The shear modulus was to come to 46.16 GPa, within 3.00 GPa, for one of 16 crystals of space group Pmmm. The candidates were calculated singly with PET-OMat-S in UPET.

Values of the volume per atom from earlier calculations are given below for all candidates.

\begin{tabular}{lr}
\hline
candidate & volume per atom (Å³) \\
\hline
LiLaGeP2 & 19.43 \\
FeNiPdPt & 13.59 \\
FeCo2Pd & 12.33 \\
TiTaSi2 & 15.30 \\
TiZnNi2 & 12.81 \\
FeNi2Pt & 12.40 \\
Hf3VO8 & 10.49 \\
Hf2TiNbSi4 & 16.56 \\
Na2In3Pb3 & 28.32 \\
TiCrCN & 9.51 \\
MnFeNiPd & 12.95 \\
InNiAu2 & 16.88 \\
MnCoPdPt & 13.84 \\
Fe2CoNi4Pt & 11.71 \\
TiNbCu2 & 14.71 \\
MnFeCo3Pt3 & 12.72 \\
\hline
\end{tabular}

The choice was guided by earlier results for crystals of space group Pmmm, in which a larger volume per atom mostly went with a lower shear modulus.

1. FeNi2Pt came first and gave a shear modulus of 80.00 GPa.
2. Since the value exceeded the target, InNiAu2, with its larger volume per atom of 16.88 Å³, was taken next, giving 28.58 GPa.
3. Drawing a straight line through the last two results gave a volume per atom of about 15.35 Å³. TiTaSi2, at 15.30 Å³, was closest among those left and gave 69.03 GPa.
4. A straight line through the last two results put the target at a volume per atom of about 16.19 Å³. Of the candidates left, Hf2TiNbSi4 came nearest, at 16.56 Å³, and gave 46.48 GPa.

This was the crystal that was sought, and the search stopped after four runs.